Which of 11 crystals that contain arsenic has a maximum zone-centre phonon frequency without LO shift of 343.20 cm⁻¹, within 10.00 cm⁻¹? The maximum zone-centre phonon frequency without LO shift is calculated with HSE06 in the unnamed plane-wave code, one candidate at a time.

The table below collects the mean nearest-neighbour distance of the candidates, as found in earlier calculations.

| candidate | structure | mean nearest-neighbour distance (Å) |
|---|---|---|
| MgSnAsP | R3m | 2.51 |
| B2AsN | P-4m2 | 1.77 |
| Lu2BiAs | P4/nmm | 2.79 |
| Be2GeSnAs4 | I-4 | 2.32 |
| ZnSnAsP | R3m | 2.47 |
| Fe3As | Cu3Au type | 2.64 |
| Cu3As | ReO3 type | 2.30 |
| Cd2Si2AsP3 | C2 | 2.34 |
| Al2GaSbAs2 | P3m1 | 2.49 |
| Al5InAs6 | C222 | 2.47 |
| CdSnAsP | R3m | 2.53 |

Since earlier results for crystals that contain arsenic show that those with a larger mean nearest-neighbour distance mostly have a lower maximum zone-centre phonon frequency without LO shift, the mean nearest-neighbour distance of each candidate offered a guide to where its maximum zone-centre phonon frequency without LO shift would lie.

1. The first candidate is Fe3As, and its maximum zone-centre phonon frequency without LO shift comes out as 283.25 cm⁻¹.
2. This is too low, so a crystal with a smaller mean nearest-neighbour distance is next: CdSnAsP, whose mean nearest-neighbour distance is 2.53 Å. It gives 336.33 cm⁻¹.

The search ends here, as this crystal is the one that was looked for.